Among 11 crystals that contain tungsten, I searched for one with a density within 0.300 g/cm³ of 12.760 g/cm³, calculating the candidates one at a time with mBEEF in VASP 6.6.1.

Below, each candidate is listed with its known mean atomic mass.

| candidate | mean atomic mass (u) |
|---|---|
| TiNbWC3 (P3m1) | 60.11 |
| Al10WMo (P321) | 45.80 |
| WP (WC type) | 107.41 |
| IrWO4 (I4_1md) | 73.34 |
| Al2W3Mo3 (R32) | 111.67 |
| Rh7W (Fm-3m) | 113.03 |
| SrWS4 (I4_1/a) | 66.62 |
| NbW (Cmmm) | 138.37 |
| TaNbWC3 (P3m1) | 82.29 |
| RuWO4 (I4_1md) | 58.15 |
| TiAlWC (P-3m1) | 67.67 |

I relied on a trend seen in earlier results for crystals that contain tungsten: where the mean atomic mass is higher, the density is mostly higher as well. For the first candidate, Rh7W, the density is 13.748 g/cm³. Too high, so I looked for a lower mean atomic mass and took WP (107.41 u). The result is 12.632 g/cm³. This is the crystal sought, with a value that matches 12.760 g/cm³ within the tolerance.